Using MACE-MPA-0 in MACE 0.3.16, I searched for the strain along [001] under uniaxial stress that brings the volume per atom of BaSrZrTiO6 (Pmm2) to 14.05 Å³, within 0.01 Å³. The available settings are -1.5, -0.75, 0, +0.75 and +1.5 %. No runs are possible between or beyond these values.

The first run, at 0 %, gave 14.11 Å³. The value so far is too high. Since stretching a crystal usually gives it more volume, I moved to -0.75 %, which gave 14.05 Å³. Since this lies within the tolerance, no further runs were needed. The search took two runs in total.